Our task is to find the biaxial strain in the (0001) plane at which GaInAsP (R3m) has a volume per atom of 25.25 Å³, within 0.04 Å³. Calculations with PBE, run in VASP, will answer it. We can carry out runs at -1, -0.5, 0, +0.5 and +1 % and at no other settings.

Starting at 0 %, we find 25.09 Å³. So far the value is too low. Physics gives a clear hint here: stretching a crystal usually gives it more volume. Following that hint, we move to +1 % and obtain 25.48 Å³. The last two points, joined by a straight line, reach the target at about +0.41 %. At +0.5 %, the nearest setting, the result is 25.28 Å³. This is within the tolerance, and the search ends here after three runs.